## Locating the strain along [001] under uniaxial stress at which YN (rock salt) attains a given density

We seek the strain along [001] under uniaxial stress at which the density of YN (rock salt) equals 5.93 g/cm³ to within 0.01 g/cm³. The calculations use PBEsol as implemented in Quantum ESPRESSO. Runs are limited to -1, 0, +1 and +2 %, and no intermediate settings are available.

We begin at 0 %, which gives 5.97 g/cm³.

So far the value is too high. It is known that stretching a crystal usually lowers its density. The search therefore moves to +1 %, which gives 5.93 g/cm³.

The result is within the tolerance of the target value, so no further runs are needed.